The task: find the strain along [110] under uniaxial stress at which CuBSe2 (I-42d) has a density of 5.666 g/cm³, give or take 0.008 g/cm³. Each trial is a PET-MAD-S 1.6 calculation run in UPET 0.3.1. Keep in mind that results can be obtained for -3, -1.5, 0, +1.5 and +3 % only, so those are the settings we can check.

We start at 0 %. The result is 5.701 g/cm³.

With the result too high, we use a piece of physics: stretching a crystal usually lowers its density. That puts the next setting at +1.5 %, and the calculation gives 5.663 g/cm³.

This meets the target of 5.666 g/cm³ within the tolerance, which took two runs in all.